This section searches 10 crystals that contain tungsten for one whose formation energy equals -0.7764 eV/atom, allowing a deviation of 0.0300 eV/atom. Each candidate is calculated separately in VASP 6.6.1 with PBE+D3(BJ).

Previous calculations have established the volume per atom of each candidate. The table below presents these values.

| candidate | volume per atom (Å³) |
|---|---|
| TaWMo2S8 (P-6m2) | 17.7 |
| WMoSe4 (Pmn2_1) | 20.3 |
| W3SnSe8 (Pmm2) | 21.4 |
| W3MoTe2Se3S3 (Pm) | 20.1 |
| Ti3WMo2Se12 (P-62m) | 20.3 |
| NbWTe2S2 (R3m) | 20.9 |
| WMo3Se3S5 (P3m1) | 18.2 |
| NbWMo2S8 (P3m1) | 17.6 |
| VWSe2S2 (P-3m1) | 18.3 |
| WS3 (P6/mmm) | 27.4 |

Earlier results for crystals that contain tungsten show that those with a larger volume per atom mostly also have a higher formation energy. This tendency guides the choice of candidates here.

For NbWMo2S8, the first crystal considered, the formation energy comes out as -1.0206 eV/atom.

The result is below the target, which points to a crystal with a larger volume per atom. For WMoSe4, with a volume per atom of 20.3 Å³, the value obtained is -0.5066 eV/atom.

A straight line through the last two results places the target at a volume per atom of about 18.9 Å³. Of the remaining candidates, VWSe2S2 comes nearest, with 18.3 Å³, and it gives -0.7914 eV/atom.

This crystal is therefore the one that was sought, and the search ends after three runs.